The question is at which biaxial strain in the (001) plane the volume per atom of La3TiAl2O9 (Cmmm) reaches 11.280 Å³, within 0.020 Å³. I answer it with PBEsol calculations in VASP. I can run the calculations only at the following settings: -0.8, 0, +0.8 and +1.6 %.

I begin with a run at -0.8 % and obtain 11.057 Å³. The result so far is too low. Since stretching a crystal usually gives it more volume, I move to 0 %, which gives 11.162 Å³. From a straight line through the last two results, I expect the target near +0.90 %. At +0.8 %, the nearest setting I can use, the result is 11.274 Å³. With this the target is met, and I close the search after three runs.

All runs described so far are summarized below in the order in which I carried them out.

```
strain (%)	volume per atom (Å³)
-0.8	11.057
0	11.162
0.8	11.274
```